**TiC (rock salt): matching a target heat capacity at 300 K by varying the share of Ti replaced by Hf**

The question was at which share of Ti replaced by Hf the heat capacity at 300 K of TiC (rock salt) reached 19.36 J/(K·mol of atoms), within 0.08 J/(K·mol of atoms). We answered it with PET-OMAD-S calculations in UPET. Runs were possible only at 0, 25, 50, 75 and 100 %.

The search began at 0 %, which gave 17.49 J/(K·mol of atoms).

The first run had used the setting at one end of the range. Its result was too low. Only settings on one side were left. The next was 25 %. It gave 18.37 J/(K·mol of atoms).

A straight line through the last two runs reached the target at about 53 %. The nearest available setting was 50 %. It gave 18.80 J/(K·mol of atoms).

Fitting a straight line to the last two points gave about 83 %. At 75 %, the nearest available setting, the value was 19.15 J/(K·mol of atoms).

From the last two runs, a straight line gave about 90 %. We took 100 %, the closest available. It gave 19.36 J/(K·mol of atoms).

The result was close enough to the target of 19.36 J/(K·mol of atoms). The search ended after five runs.